We look for the share of Ni replaced by Pt that brings the mean nearest-neighbour distance of YNiSb (half-Heusler) to 2.73 Å, with a tolerance of 0.01 Å. The calculations use r2SCAN+rVV10 as implemented in the unnamed plane-wave code. Runs are only possible at the following settings: 0, 25, 50, 75 and 100 %.

At 25 %, the starting point, the result is 2.75 Å. Since the result is too high and the direction is not yet known, a second run at 50 % is needed. It yields 2.77 Å.

That moved away from the target, so we turn around and try 0 %, which yields 2.73 Å. That is within the tolerance, so the search stops here.